## Crystals of two elements screened by volume per atom

Task: among 13 crystals of two elements, find one whose volume per atom is 9.17 Å³, within 0.80 Å³. The volume per atom comes from PBE+MBD calculations in VASP, done one at a time. The mean atomic mass is already known for every candidate:

```
candidate,structure,mean atomic mass (u)
CdO,rock salt,64
ZnS,zinc blende,49
ZnS,wurtzite,49
InAs,zinc blende,95
PtS2,CdI2 type,86
MgS,rock salt,28
CoO,WC type,37
BN,zinc blende,12
HgTe,zinc blende,164
Mg3Sb2,P-3m1,63
SiC,P6_3mc,20
AlCl,rock salt,31
HgSe,zinc blende,140
```

In crystals of two elements, as earlier results show, the volume per atom mostly rises with the mean atomic mass: a higher mean atomic mass goes with a larger volume per atom. This guides the search.

1. CdO is calculated first. The result is 13.31 Å³.
2. That is too high, so the next candidate has a lower mean atomic mass: CoO, with 37 u. It gives 9.07 Å³.

CoO meets the target with 9.07 Å³, after two runs.